At which biaxial strain in the (0001) plane does the volume per atom of NbMoN2 (P-3m1) reach 10.30 Å³, within 0.03 Å³? Calculations with PBEsol in GPAW are used to answer this. Calculations are available at -2, -1, 0, +1 and +2 % and at no other settings.

At -1 %, the starting point, the result is 9.98 Å³. So far the result is too low. It is known that stretching a crystal usually gives it more volume, and this points the search toward 0 %. The value there is 10.14 Å³. Fitting a straight line to the last two runs gives an estimate of about +1.0 % for the target. With +1 % as the nearest available setting, the result is 10.29 Å³. Here the result agrees with the target of 10.30 Å³ to within the tolerance, and the search closes after three runs.